This section determines the thickness of a film with (100) faces that brings the electron affinity of GaTlSe2 (I4/mcm) to 5.34 eV, to within 0.02 eV, using LDA as implemented in GPAW. The crystal structures were relaxed beforehand with a different method, r2SCAN. Calculations are available only at the settings 4, 8, 11.9 and 15.9 Å.

Starting at 15.9 Å, the calculation produces 5.39 eV. First run: extreme setting, value too high. Only the settings on one side remain, so 11.9 Å comes next. Result: 5.33 eV. This is close enough to the target of 5.34 eV, and the search stops.